**Screening crystals with the half-Heusler structure by their bulk modulus**

This section shows how to search a set of 14 crystals with the half-Heusler structure for a bulk modulus of 105 GPa, within 5 GPa. The bulk modulus of each candidate is calculated in turn with PET-OMat-S in UPET 0.3.1.

Earlier calculations have already given the volume per atom of every candidate. These values are collected in the following table.

```
candidate  volume per atom (Å³)
MgMnBi                     23.9
TaFeSb                     17.6
NbFeBi                     18.8
LuPdSb                     23.1
AlInPt                     20.1
PdRuGe                     16.3
CoNiSi                     12.8
CoRuSi                     13.8
NaZnP                      19.3
NbNiSi                     15.2
YPtSn                      24.6
SrCuSb                     26.2
MgAgSn                     23.5
VFeBi                      17.4
```

Earlier results for crystals with the half-Heusler structure show that those with a larger volume per atom mostly have a lower bulk modulus. We use this trend to guide our choice. For the first run we choose CoRuSi, and obtain 166 GPa. This is too high, so we next choose a crystal with a larger volume per atom: NbFeBi, whose volume per atom is 18.8 Å³. It gives 164 GPa. Because this is too high, the next run is for MgAgSn, a crystal with a larger volume per atom (23.5 Å³). It yields 53 GPa. Assuming a straight line through the two most recent points, the target should correspond to a volume per atom of about 21.3 Å³. We therefore calculate AlInPt, whose volume per atom of 20.1 Å³ is closest, and obtain 108 GPa. Its value matches the target of 105 GPa within the tolerance, so this crystal is the one we sought.